Objective: identify which of 11 crystals of two elements has a mean nearest-neighbour distance of 2.828 Å, within 0.020 Å. The mean nearest-neighbour distance is calculated with PBEsol in VASP, one candidate at a time.

For guidance, the already known mean atomic mass of the candidates is tabulated below.

| candidate | structure | mean atomic mass (u) |
|---|---|---|
| Ta3W4 | C2/m | 182.6 |
| AuMo | CsCl type | 146.5 |
| SbO2 | Pna2_1 | 51.3 |
| CoRu | Cmcm | 80.0 |
| NbMo3 | P-1 | 95.2 |
| GaSn | wurtzite | 94.2 |
| LiAg3 | I4/mmm | 82.6 |
| AgSn | I4_1/amd | 113.3 |
| CoRu2 | CdI2 type | 87.0 |
| InAu | Cm | 155.9 |
| WS3 | Imma | 70.0 |

For crystals of two elements, earlier results show that those with a higher mean atomic mass mostly have a larger mean nearest-neighbour distance. The next candidate is chosen on this basis.

WS3 is calculated first. Its mean nearest-neighbour distance is 2.295 Å. The result is below the target, so the next candidate has a higher mean atomic mass: AuMo, at 146.5 u. It gives 2.764 Å. From a straight line through the two latest results, the target corresponds to a mean atomic mass of about 156.9 u. The next candidate is InAu, at 155.9 u, with a result of 2.811 Å. This is the crystal sought, and the search ends.